The aim was to identify, among 10 crystals of two elements, a crystal whose longitudinal speed of sound is 4.8 km/s to within 0.1 km/s, with each candidate calculated in turn by PET-OMAD-S in UPET 0.3.1. The following table lists the mean atomic mass, already known, for each of the candidates.

| candidate | mean atomic mass (u) |
|---|---|
| Si3Ge7 (R3m) | 59.3 |
| OsP4 (P2_1/c) | 62.8 |
| AuSb4 (C2/c) | 136.8 |
| Si7Sn (P-4m2) | 39.4 |
| TiCu (R-3m) | 55.7 |
| GeSn3 (P2/m) | 107.2 |
| TiAl3 (Cu3Au type) | 32.2 |
| SnO2 (Pa-3) | 50.2 |
| Nb3Mo (Fm-3m) | 93.7 |
| CoSb3 (Im-3) | 106.1 |

Among crystals of two elements, a higher mean atomic mass has mostly gone with a lower longitudinal speed of sound in earlier results, and the choice of candidates is guided by this.

The search starts with Si3Ge7, which yields a longitudinal speed of sound of 5.3 km/s.

As the result is too high, OsP4 was taken next because of its higher mean atomic mass, 62.8 u, and it gives 6.6 km/s.

This result for OsP4 goes against the rule of thumb, moving away from the target, and so the mean atomic mass cannot be all that matters. With the result above the target, we turned to GeSn3, whose mean atomic mass of 107.2 u is higher, and found 3.5 km/s.

A linear estimate from the last two results places the target near a mean atomic mass of 88.6 u. The closest remaining candidate is Nb3Mo, with 93.7 u. It gives 4.9 km/s.

With this result, the search has found the crystal it was looking for, after four runs.